Question: which of 14 crystals of four elements has a maximum zone-centre phonon frequency without LO shift of 657 cm⁻¹, within 20 cm⁻¹? We calculate the maximum zone-centre phonon frequency without LO shift with PET-MAD-S 1.6 in UPET, one candidate at a time.

For each candidate we already have the mean atomic mass:

| candidate | structure | mean atomic mass (u) |
|---|---|---|
| AlGa2In2As5 | R3m | 77.07 |
| AlGaSeO6 | P-42_1m | 30.19 |
| MgGe2SnN4 | Cm | 43.04 |
| AlPd2Ir2As | P4mm | 116.53 |
| Mg4TeSe2S | P3m1 | 51.85 |
| Mg2AlTlBr8 | Cmmm | 76.60 |
| CsLuTeSe | Pmm2 | 128.61 |
| Y2GaBSb4 | Pm | 93.17 |
| TiTlCuN2 | P-4m2 | 68.76 |
| ZrHfTi2N4 | R-3m | 52.68 |
| Zr2Hf2C3N | R3m | 73.68 |
| YAlIn2N4 | Cm | 50.19 |
| Ga3In2BSb6 | P3m1 | 98.35 |
| Na4AuBiS4 | C2/m | 62.61 |

For crystals of four elements, earlier results point one way: a higher mean atomic mass mostly comes with a lower maximum zone-centre phonon frequency without LO shift. The choice of candidate follows this.

The first crystal calculated is ZrHfTi2N4. Result: 555 cm⁻¹. The value falls short. A lower mean atomic mass should help, so MgGe2SnN4, at 43.04 u. It gives 856 cm⁻¹. A straight line through the last two results puts the target at a mean atomic mass of about 49.41 u. Of the candidates left, YAlIn2N4 comes nearest, at 50.19 u, and gives 677 cm⁻¹. This crystal meets the condition, and the search ends here.